Finding the pressure that gives Y2Sc3AlN6 (C2/m) a chosen lattice parameter b

My aim was to find the pressure for which the lattice parameter b of Y2Sc3AlN6 (C2/m) comes to 9.4673 Å with an accuracy of 0.0100 Å. I did this with MACE-MPA-0 in MACE. Only 0, 5, 10 and 15 GPa could be used as settings in my runs.

The first calculation was at 0 GPa, and the result was 9.6930 Å. Because pressure usually shortens the lattice parameters, and my value was too high, I tried 10 GPa next and obtained 9.5325 Å. I drew a straight line through my last two results, which crosses the target near 14.1 GPa. The nearest setting available was 15 GPa, giving 9.4676 Å. Since this lies within the tolerance, I took it as the final result and stopped.